The aim is to find the biaxial strain in the (001) plane at which Sr2HfRuO6 (P4/mbm) has a density of states near the Fermi level of 0.361 states/eV per atom to within 0.005 states/eV per atom. Each run is an LDA calculation in SIESTA. The geometries come from a prior relaxation with r2SCAN. Calculations are available only at -2, -1, 0, +1 and +2 %.

We start at 0 % and obtain 0.382 states/eV per atom. This is too high, and one run does not show which way to go. A second run at -1 % gives 0.360 states/eV per atom. This meets the target within the tolerance, which ends the search. Between the runs, interpolation gives about -0.95 % for exactly 0.361 states/eV per atom.